# Looking for a crystal with a chosen transverse speed of sound among crystals of space group R3

In this part I wanted to find out which of 14 crystals of space group R3 has a transverse speed of sound of 3.0 km/s, within 0.1 km/s. I calculated the transverse speed of sound for one candidate at a time with MACE-MPA-0 in MACE.

I started from earlier calculations of the mean nearest-neighbour distance, which I collected for all candidates in this table:

```
candidate	mean nearest-neighbour distance (Å)
Lu2ScAlO6	2.0225
LaRuBi2O6	2.1650
LiTa2AgO6	2.0111
ScTiFe2O6	1.9761
Mg2Zn2GeSn3O12	2.0186
GaIn6P7	2.5202
Cr3FeO6	2.0005
LiSn2SbO6	2.0923
Ti3VO6	2.0033
LuY3O6	2.2262
PdPt3Te3Se5	2.6258
Ti3InO6	1.9987
NaRu2BiO6	2.0764
TiAlGa2O6	1.9297
```

Earlier results for crystals of space group R3 show that those with a larger mean nearest-neighbour distance mostly have a lower transverse speed of sound. I used this to guide my choice.

I began the search with Cr3FeO6 and obtained 4.0 km/s. The value was too high. I therefore picked LuY3O6, with a larger mean nearest-neighbour distance of 2.2262 Å, and got 3.2 km/s. To bring the result down, I went to GaIn6P7, which has a larger mean nearest-neighbour distance (2.5202 Å). Its result was 2.6 km/s. In the end, the search gave no crystal in the range I needed. My results and the search rule placed the wanted mean nearest-neighbour distance between 2.2262 Å and 2.5202 Å, and none of the candidates still open to me has a value there. The nearest result I obtained belongs to LuY3O6, with 3.2 km/s.